We determine the share of P replaced by As at which the lattice parameter a of Al5InP6 (Cm) reaches 6.89 Å, within 0.01 Å, using MACE-MPA-0+D3(BJ) calculations in MACE. Calculations are available only at 0, 33.3, 50, 83.3 and 100 %.

Starting at 100 %, we obtain 7.02 Å. Because the first run, at the end of the range, produced a value above the target, the search continued on the only side left. The run at 83.3 % gave 6.98 Å. The linear estimate from the last two runs places the target near 46 %. We run at 50 %, the closest available setting, and obtain 6.89 Å. With this, the search for 6.89 Å is complete after three runs.